Which of 14 crystals of space group P4/mmm that contain germanium has a shear modulus of 67.59 GPa, within 2.00 GPa? To answer this, the shear modulus is calculated with PET-OMat-S in UPET for one candidate after another.

Earlier calculations give the mean nearest-neighbour distance of each candidate, as listed below.

```
candidate    mean nearest-neighbour distance (Å)
Cs2GePbI6                                   3.30
Cd7Ge                                       3.14
NiRuGe2                                     2.59
Zn2Ge2Te3Se                                 2.78
GePb3Se4                                    2.96
CuGeTeSe                                    2.75
GePbTeSe                                    3.05
Fe6CoGe                                     2.46
HfTiGe2                                     2.66
CoNiGe4                                     2.45
Ge2TeS                                      2.88
MnFe6Ge                                     2.45
Rh6SiGe                                     2.67
GeSnTeS                                     2.94
```

In earlier results for crystals of space group P4/mmm that contain germanium, the mean nearest-neighbour distance and the shear modulus mostly move in opposite directions, so that a larger mean nearest-neighbour distance tends to mean a lower shear modulus. The candidates are picked with this in mind.

1. First, Zn2Ge2Te3Se is calculated, giving 27.59 GPa.
2. Since the value is too low, the next choice is MnFe6Ge, with a smaller mean nearest-neighbour distance of 2.45 Å. The result is 67.85 GPa.

That value is close enough to 67.59 GPa, so this crystal is the one sought, found after two runs.